Target elastic constant C11 within a set of crystals that contain germanium

This section searches 8 crystals that contain germanium for one with an elastic constant C11 of 162.10 GPa within 9.00 GPa. Each candidate's elastic constant C11 is calculated in turn with r2SCAN, using the unnamed plane-wave code. Earlier calculations give the following values of volume per atom for the candidates.

| candidate | volume per atom (Å³) |
|---|---|
| SiGe5 (P-3m1) | 22.30 |
| MgZnGe2O6 (R3) | 9.78 |
| SrGe2PbO6 (P4/mmm) | 11.17 |
| Sc2Al4FeGe2 (I4/mmm) | 16.95 |
| CaMgGe (half-Heusler) | 25.73 |
| ZrMnIrGe (F-43m) | 14.85 |
| RuGe (CsCl type) | 13.62 |
| CaGeO3 (cubic perovskite) | 10.40 |

In earlier work on crystals that contain germanium, those with a larger volume per atom were mostly found to have a lower elastic constant C11. Candidates are picked with this in mind.

1. The search starts with MgZnGe2O6, which gives 380.79 GPa.
2. With the value above the target, a candidate with a larger volume per atom is needed, and SiGe5 (22.30 Å³) gives 162.10 GPa.

This meets the target of 162.10 GPa to within tolerance, and the search among the crystals ends.